The aim was to find the biaxial strain in the (0001) plane at which the minimum direct gap of AlN (wurtzite) reached 5.014 eV, within 0.020 eV. Calculations with r2SCAN in GPAW were used to answer this. All structures used here had been relaxed beforehand with PBEsol. Only the settings -1, -0.5, 0, +0.5 and +1 % were available for the runs.

The first run, at 0 %, gave 4.894 eV. The result was too low. With only one point, the direction was unknown, so +0.5 % was tried next, and it gave 4.786 eV.

A linear estimate from the last two runs put the target at about -0.56 %, so the next run was made at the nearest available setting, -0.5 %. It gave 5.003 eV. This met the tolerance, and no further runs were needed. In total, three runs were made.